At which strain along [001] under uniaxial stress does Mn2ZnAl (P4/mmm) have a transverse strain of -0.29 %, within 0.06 %? To be answered by PBEsol calculations in GPAW 26.7.0. Runs are available only at -1.6, -0.8, +0.8 and +1.6 %.

At +1.6 %: -0.54 %. Value so far is too low. Since a crystal that is stretched in one direction usually shrinks across it, the next setting is -0.8 %, which gives 0.28 %. From a linear fit to the last two runs, target near +0.87 %. Closest setting +0.8 % gives -0.27 %. That meets the tolerance. No further runs needed.